Using PBEsol in VASP 6.6.1, we determine the biaxial strain in the (001) plane at which AlP (zinc blende) attains an isotopically pure lattice thermal conductivity at 300 K of 78.04 W/(m K), to within 0.30 W/(m K). We compute this quantity only at -1.5, 0, +1.5 and +3 %.

We start at 0 % and obtain 84.05 W/(m K). The value exceeds the target. Since one run does not reveal the direction, we calculate a second point at +1.5 % and obtain 81.77 W/(m K).

A straight line through the last two runs reaches the target at about +4.0 %. The nearest available setting, +3 %, gives 78.22 W/(m K). This run satisfies the tolerance and completes the search.